The question was which of 9 films that contain silicon has a density of states near the Fermi level of 0.30 states/eV per atom, within 0.01 states/eV per atom. We calculated the density of states near the Fermi level for one candidate at a time with r2SCAN in the unnamed code. Each candidate's mean nearest-neighbour distance had been calculated earlier. These values are given below.

```
candidate        crystal structure                     film  mean nearest-neighbour distance (Å)
BaPtSi3(100)                  I4mm                   11.0 Å                                2.620
TiSi(110)                     Pnma                    7.9 Å                                2.440
ThOsSi3(100)                  I4mm                    6.3 Å                                2.500
PtSi(110)                     Pnma                    9.1 Å                                2.368
NiSi2(311)                fluorite                   19.5 Å                                2.296
ThAu2Si2(100)               I4/mmm                    4.3 Å                                2.613
Ni9Si16Sn2(311)                  –  15 Å, Sn at the surface                                2.292
Al2Ni9Si16(311)                  –  15 Å, Al at the surface                                2.284
Ni9Si16Ge2(311)                  –  15 Å, Ge at the surface                                2.290
```

We used a trend from earlier results for films that contain silicon: those with a larger mean nearest-neighbour distance mostly have a higher density of states near the Fermi level.

1. First calculated was ThAu2Si2(100), with a density of states near the Fermi level of 0.43 states/eV per atom.
2. The value was above the target. We moved to a smaller mean nearest-neighbour distance and took ThOsSi3(100) (2.500 Å), which gave 0.33 states/eV per atom.
3. The last two results, on a straight line, pointed to a mean nearest-neighbour distance of about 2.466 Å. Among those left, TiSi(110) (2.440 Å) was nearest. Its result was 0.59 states/eV per atom.
4. This went the wrong way for TiSi(110), contrary to the rule of thumb. Clearly the mean nearest-neighbour distance did not account for everything, and the search continued. Since the result was too high, we chose Al2Ni9Si16(311), with a smaller mean nearest-neighbour distance (2.284 Å). Its result was 0.30 states/eV per atom.

So this was the crystal in question, found after four runs.